The aim is to find the biaxial strain in the (100) plane at which Si2GeO6 (C222) has a volume per atom of 14.994 Å³ (within 0.030 Å³), using PBEsol calculations carried out with VASP. At 0, +1.2, +2.4 and +3.6 %, and at no other setting, runs could be performed.

At 0 %, the initial value is 14.657 Å³. It is known that stretching a crystal usually gives it more volume. With the current value too low, +2.4 % is chosen next and yields 15.009 Å³. This lies within the tolerance, so the search ends here.